### Worked example: which of the crystals of space group P-4m2 has the wanted maximum zone-centre phonon frequency without LO shift

The task is to find, among 14 crystals of space group P-4m2, a crystal with a maximum zone-centre phonon frequency without LO shift of 173.1 cm⁻¹, within 20.0 cm⁻¹. The maximum zone-centre phonon frequency without LO shift is computed for one candidate after another, using PET-OMat-S+D3(BJ) in UPET 0.3.1. Each candidate's mean atomic mass is given below. These values are known before the search begins.

| candidate | mean atomic mass (u) |
|---|---|
| Ga2AsP | 61.34 |
| CdHgBr4 | 105.44 |
| Zn4TeS3 | 60.66 |
| GaIn5P6 | 69.14 |
| Ga3InSb4 | 101.38 |
| HfSiC2 | 57.65 |
| Hg4TeS3 | 128.27 |
| LiAlBr4 | 58.92 |
| AlInP2 | 50.94 |
| YScN2 | 40.47 |
| CdHgI4 | 136.77 |
| Al3CuP2Se2 | 45.55 |
| Zn3CdO4 | 46.57 |
| LiAlI4 | 90.25 |

Earlier results give us a guide for crystals of space group P-4m2. In them, the mean atomic mass and the maximum zone-centre phonon frequency without LO shift mostly move in opposite directions. So a higher mean atomic mass points to a lower maximum zone-centre phonon frequency without LO shift.

A first calculation for Hg4TeS3 yields a maximum zone-centre phonon frequency without LO shift of 248.6 cm⁻¹. This is too high. So we choose a crystal with a higher mean atomic mass: CdHgI4, with 136.77 u. It gives 160.1 cm⁻¹. The value matches the target within the tolerance. This crystal is the one sought, found after two runs.